### Finding the biaxial strain in the (001) plane that gives K3SbO4 (P-43n) a chosen minimum direct gap

Here the biaxial strain in the (001) plane serves as the setting to be tuned. The goal is a minimum direct gap of 3.366 eV for K3SbO4 (P-43n), within 0.006 eV, as calculated with SCAN in VASP. Each crystal structure had first been relaxed using HSE06. The calculations are available only at the following settings: -4.5, -3, -1.5 and 0 %.

The search begins at 0 %, which gives 3.252 eV. The first run was made at an extreme setting. Its result was too low. This left only the settings on one side as candidates. The next choice was −3 %, which gave 3.337 eV. Following a straight line through the two latest results, the target should lie near −4.0 %. The run is made at −4.5 % and yields 3.368 eV. This value is within the tolerance. The search ends after three runs.